I looked for the strain along [010] under uniaxial stress at which Zr3GeO8 (Pmmm) has a minimum direct gap of 1.843 eV, allowing 0.007 eV either way, using r2SCAN in VASP 6.6.1. Please keep in mind that the runs are restricted to 0, +1, +2 and +3 %.

At +1 %, the first calculation gave 1.893 eV. This value is too high. As one run does not show which way to go, I tried +3 % next, which gave 1.823 eV.

A linear estimate from the last two runs places the target at about +2.4 %. I ran the nearest available setting, +2 %, and obtained 1.857 eV. No setting meets the requirement. The target of 1.843 eV lies between the results for +2 % and +3 %, which are neighbouring settings, but neither result is within the tolerance. The closer of the two is +2 %, with 1.857 eV. A straight line between the two results reaches 1.843 eV at about +2.4 %.